For 15 crystals that contain zirconium, the question is which one has a shear modulus of 205.66 GPa, give or take 5.00 GPa. The shear modulus of each candidate is calculated in turn with PET-OMAD-S in UPET.

For each candidate, the mean nearest-neighbour distance is already known from earlier calculations:

| candidate | structure | mean nearest-neighbour distance (Å) |
|---|---|---|
| ZrTi3Si4 | Pmmm | 2.631 |
| ZrPtSi2 | Pmc2_1 | 2.540 |
| Zr2Nb4C3 | C2/m | 2.191 |
| ScZrNi4Si4 | Cmmm | 2.377 |
| ZrHfSi2 | Pmn2_1 | 2.578 |
| ZrHf2CN2 | Imm2 | 2.255 |
| ZrTiTa12 | R-3 | 2.821 |
| Zr2TiTaSi8 | Amm2 | 2.529 |
| ZrHfRe2Si2 | Amm2 | 2.569 |
| Zr8C7N | Fm-3m | 2.326 |
| Zr2HfN3 | Cm | 2.250 |
| Zr2Ti2CN3 | R3m | 2.178 |
| Zr2HfB6 | R-3m | 2.048 |
| Zr3HfSi3Ge | Pm | 2.603 |
| Zr3MoN4 | P-6m2 | 2.207 |

For crystals that contain zirconium, earlier results suggest that the shear modulus is mostly lower where the mean nearest-neighbour distance is larger. Candidates are chosen with this in mind. First in line is Zr2Nb4C3, with a shear modulus of 57.07 GPa. That is too low, so a crystal with a smaller mean nearest-neighbour distance comes next: Zr2HfB6, with 2.048 Å. It gives 205.42 GPa. Here the search is complete. This is the crystal that matches 205.66 GPa.